Which of 9 crystals of two elements has a density of 5.74 g/cm³, within 0.20 g/cm³? The density is calculated for one candidate at a time, with RPBE in VASP 6.6.1. Each candidate's mean atomic mass is available beforehand and is shown in the table.

```
candidate	structure	mean atomic mass (u)
AlRu	CsCl type	64
CuO	C2/c	40
BP	zinc blende	21
Ag2O	Pn-3m	77
NiO	rock salt	37
In2Au	antifluorite	142
Mg2Si	antifluorite	26
BaSn2	P-3m1	125
HfN	rock salt	96
```

Among crystals of two elements, a higher mean atomic mass has mostly been found together with a higher density in earlier results. The search makes use of this.

The search opens with BP. Its density is 2.91 g/cm³. Too low. We move to a higher mean atomic mass and take AlRu, whose mean atomic mass is 64 u. The result is 7.71 g/cm³. A straight line through the last two results puts the target at a mean atomic mass of about 46 u. Of the remaining candidates, CuO comes nearest (40 u), and it gives 5.69 g/cm³. Since this is within the tolerance, this crystal is the one that was looked for.